# Finding the pressure that gives Sb (Pm-3m) a chosen mean nearest-neighbour distance

Using CP2K with LDA, we search for the pressure at which the mean nearest-neighbour distance of Sb (Pm-3m) equals 3.00 Å to within 0.01 Å. For this question, results are available only for 0, 2, 4, 6 and 8 GPa.

We start with 0 GPa and obtain 3.05 Å.

We know that pressure usually brings the atoms closer together. With the current value too high, this points to 4 GPa as the next setting, and the run there gives 2.99 Å.

The result is within the tolerance of the target value, so no further runs are needed. In total the search took two runs.

Between the runs, a value of exactly 3.00 Å would be expected at roughly 3.33 GPa.